## Selection of crystals that contain mercury by effective hole mass

The search seeks, among 10 crystals that contain mercury, one with an effective hole mass of 0.26 mₑ to within 0.02 mₑ, calculating each candidate in turn with PBE in the unnamed plane-wave code.

The minimum direct gap of each candidate, known from earlier calculations, is listed below.

| candidate | structure | minimum direct gap (eV) |
|---|---|---|
| ZnHgS2 | Cm | 0.476 |
| Mg3ZnHg2S6 | P3m1 | 1.000 |
| Be3CdHgSe5 | Imm2 | 1.160 |
| HgPbS2 | P-4m2 | 1.013 |
| HgPbS2 | P3m1 | 0.798 |
| HgSnPb4Se6 | P-3m1 | 0.319 |
| Mg2Hg2SeS3 | R3m | 0.607 |
| HgSnPb4S6 | P-3m1 | 0.419 |
| ZnHgSiSe4 | I-4 | 1.290 |
| Zn3CdHgSe5 | Imm2 | 0.384 |

In earlier results for crystals that contain mercury, those with a larger minimum direct gap mostly showed a larger effective hole mass. Candidates are chosen with this in mind.

Calculation begins with Be3CdHgSe5, whose effective hole mass is 0.29 mₑ.

To lower the result, HgPbS2 (P-4m2), with a smaller minimum direct gap of 1.013 eV, is calculated next: 1.04 mₑ.

With HgPbS2 (P-4m2) the result moved away from the target, so minimum direct gap is an imperfect guide. To lower the result, Zn3CdHgSe5, with a smaller minimum direct gap of 0.384 eV, is calculated next: 0.12 mₑ.

The last two results, joined by a straight line, point to a minimum direct gap near 0.480 eV. Among those left, ZnHgS2 at 0.476 eV is closest, and it gives 0.21 mₑ.

From the last two results, a linear estimate gives a minimum direct gap of about 0.527 eV. The closest candidate left is Mg2Hg2SeS3 (0.607 eV), which gives 0.26 mₑ.

This meets the target of 0.26 mₑ within the tolerance, so the crystal is the one looked for.